### Screening films that contain arsenic for a given value of ionisation energy

One candidate at a time, HSE06@PBE calculations in GPAW 26.7.0 give the ionisation energy of 15 films that contain arsenic, with the aim of reaching 4.670 eV within 0.070 eV. All structures used here had first been relaxed with PBE. The table below collects the band gap of the candidates, as found in earlier calculations.

| candidate | crystal structure | film | band gap (eV) |
|---|---|---|---|
| GaInAsP(010) | Cm | 8.3 Å | 1.75 |
| Al4As3F3(010) | Cm | 5.9 Å | 1.92 |
| PbSbAsO6(11-20) | P312 | 10.4 Å | 3.85 |
| AlAs(110) | zinc blende | 22.3 Å | 1.64 |
| MgSiAs2(010) | Pna2_1 | 4.2 Å | 2.07 |
| YZnAsO(100) | P4/nmm | 4.0 Å | 1.73 |
| AlInAs2(11-20) | R3m | 6.3 Å | 1.02 |
| AlGa2SbAs2(100) | Imm2 | 4.2 Å | 1.66 |
| Al5GaAs4P2(010) | Cm | 6.0 Å | 0.97 |
| Al5As2P3(100) | Imm2 | 4.0 Å | 2.91 |
| GaAs(10-10) | wurtzite | 10.6 Å | 1.42 |
| Al4SbAsP2(010) | Cm | 8.1 Å | 1.77 |
| Al4GaAsP4(010) | Cm | 7.9 Å | 2.09 |
| Al3As2P(010) | Imm2 | 18.0 Å | 1.67 |
| LiBeAs(100) | P4/nmm | 9.4 Å | 1.70 |

Among films that contain arsenic, a larger band gap has mostly gone with a higher ionisation energy in earlier results, and the search uses this as a guide.

The search starts with LiBeAs(100), which gives an ionisation energy of 4.549 eV.

The result is too low. Turning to a larger band gap, the next candidate is Al4SbAsP2(010) (1.77 eV), which gives 5.716 eV.

This is above the target, and YZnAsO(100) is chosen next for its smaller band gap of 1.73 eV. It yields 4.712 eV.

This is the crystal sought, since its result meets the target of 4.670 eV.